### Selection of a crystal from crystals that contain tellurium by its minimum direct gap

Target: a minimum direct gap of 1.391 eV, within 0.060 eV. Candidates: 14 crystals that contain tellurium. Each is calculated in turn with r2SCAN+D3(BJ) in GPAW 26.7.0.

The following table gives each candidate with its mean atomic mass, known beforehand.

```
candidate     structure  mean atomic mass (u)
HgCdTe2           P-4m2                142.05
W2TeSe3            C2/m                122.03
GeSbTe3             R-3                115.44
Sb2Te3             Pnma                125.26
Al2TeSe          P6_3mc                 65.13
Sc2Sb2Te3Se3         Pm                 95.31
Sb4Te5Se             Cm                120.40
BiSb3Te6             Pm                133.99
WMoTe4               Cm                131.70
W3MoTe4S4          P3m1                107.18
TeH2O3               P1                 29.60
CuBiTeCl2          Cmcm                 94.21
In2TeSe              Cm                109.05
KCuTe            P4/nmm                 76.75
```

Guide for the search: earlier results for crystals that contain tellurium. In these, the minimum direct gap is mostly smaller where the mean atomic mass is higher. The search starts with Sb4Te5Se. The calculated minimum direct gap is 0.261 eV. The last result is too low. A crystal with a lower mean atomic mass is next. This is CuBiTeCl2, with a mean atomic mass of 94.21 u. It gives 1.399 eV. This is the crystal looked for. The search concludes.